## Tuning the band gap of AlIn2P3 (P3m1) through the strain along [0001] under uniaxial stress

For AlIn2P3 (P3m1), we look for the strain along [0001] under uniaxial stress that brings the band gap to 1.00 eV, allowing a tolerance of 0.01 eV. Each run is a PBE calculation in SIESTA. The settings open to us are limited to -1.6, -0.8, 0, +0.8 and +1.6 %, so only these can be considered.

At 0 %, the first calculation yields 1.14 eV.

We are too high so far, but one point alone does not show the direction. A run at −0.8 % gives 1.20 eV.

A linear estimate from the last two runs points to about +1.87 %. The nearest setting we can use is +1.6 %, and it gives 1.01 eV.

This value is close enough to the target, so the search is finished.